# Tuning the density of AlInCu2O4 (P2/m) by biaxial strain in the (100) plane

The question addressed here is at which biaxial strain in the (100) plane the density of AlInCu2O4 (P2/m) comes to 5.827 g/cm³ within 0.006 g/cm³. Calculations with PBEsol in VASP provide the answer. Calculations are available only at the settings -1, -0.5, 0, +0.5 and +1 %.

Starting at −1 %, the calculation returns 5.938 g/cm³. It is known that stretching a crystal usually lowers its density. As the result so far is too high, the search moves to −0.5 %, where the value is 5.909 g/cm³. A straight line through the last two runs reaches the target at about +0.91 %. The nearest available setting is +1 %, which gives 5.826 g/cm³. This meets the target: at +1 %, the value is 5.826 g/cm³. The search took three runs.

The following table gives all runs in the order in which they were carried out.

```
strain (%)  density (g/cm³)
−1                    5.938
−0.5                  5.909
1                     5.826
```